# Searching crystals of space group R-3m that contain ruthenium for a wanted longitudinal speed of sound

The goal is a longitudinal speed of sound of 6.27 km/s, within 0.06 km/s. There are 13 crystals of space group R-3m that contain ruthenium to choose from, and each is calculated with MACE-MPA-0 in MACE 0.3.16 only when needed.

Each candidate's mean atomic mass is given below. It does not need to be calculated:

| candidate | mean atomic mass (u) |
|---|---|
| Co2RhRu | 80.5 |
| Ta4CoRuMo2 | 134.5 |
| Ni3RuSi8 | 41.8 |
| Co2NiRuSi4 | 48.7 |
| Co3Ru2Si10 | 44.0 |
| NiRuSi4 | 45.4 |
| Pt3Ru2 | 157.5 |
| Nb2NiRuSi2 | 67.0 |
| CuRu | 82.3 |
| NiRuGe4 | 75.0 |
| V2Ir3Ru3 | 122.7 |
| CoNiRu2 | 79.9 |
| Al4NiRu | 44.6 |

In earlier results for crystals of space group R-3m that contain ruthenium, crystals with a higher mean atomic mass mostly show a lower longitudinal speed of sound. That is the rule used here to select candidates.

As a first candidate, Co3Ru2Si10 gives 6.40 km/s. The result is too high, so the search moves to a higher mean atomic mass. For Co2NiRuSi4, with 48.7 u, the value is 6.27 km/s. Here the search ends, since this is the crystal we wanted.